Finding the biaxial strain in the (0001) plane that gives GaFeSb2O6 (R3) the volume per atom we want

Which biaxial strain in the (0001) plane gives GaFeSb2O6 (R3) a volume per atom of 12.29 Å³, to within 0.05 Å³? We find out by calculating with SevenNet-0 in SevenNet. The runs are limited to -4.5, -3, -1.5 and 0 %, and nothing in between.

We begin with 0 %, which gives 13.07 Å³. Right now we are too high. Here the physics helps: stretching a crystal usually gives it more volume. That points us to -3 %, which gives 12.27 Å³. Close enough: the result sits within the tolerance, so the search ends here.